Question: which of the 10 crystals that contain silicon has a mean nearest-neighbour distance of 2.4588 Å, within 0.0300 Å? The mean nearest-neighbour distance is calculated with PET-OMAD-S in UPET, one candidate at a time. Already available for all candidates is the mean atomic mass:

```
candidate    structure  mean atomic mass (u)
SiGe        I2_12_12_1                 50.36
CrSi             P2_13                 40.04
LiLaSi        P6_3/mmc                 57.98
Si3PbC4          P-43m                 42.44
Hf3Si3N8           P-6                 52.27
Si3Sn2C           Imm2                 55.61
Si4Ge5Sn           I-4                 59.42
Zr2SiGe         P2_1/m                 70.79
ScAuSi           P-6m2                 90.00
HfSi3Ge2N8          C2                 37.15
```

Among crystals that contain silicon, a higher mean atomic mass has mostly gone with a larger mean nearest-neighbour distance in earlier results. The choice of candidate follows this trend. First candidate: CrSi, with a mean nearest-neighbour distance of 2.2912 Å. The result falls short of the target. Next: SiGe, whose mean atomic mass is higher (50.36 u). Result: 2.3777 Å. A straight line through the last two results puts the target at a mean atomic mass of about 60.04 u. Nearest among those left: Si4Ge5Sn (59.42 u), which gives 2.4202 Å. Linear estimate from the last two results: mean atomic mass about 67.65 u. Closest remaining candidate: Zr2SiGe, at 70.79 u. Result: 2.6290 Å. No crystal found. The mean atomic mass sought lies between 59.42 u and 70.79 u, as follows from the results so far and the rule guiding the search. None of the remaining untried candidates has a mean atomic mass there. Closest value: 2.4202 Å, for Si4Ge5Sn.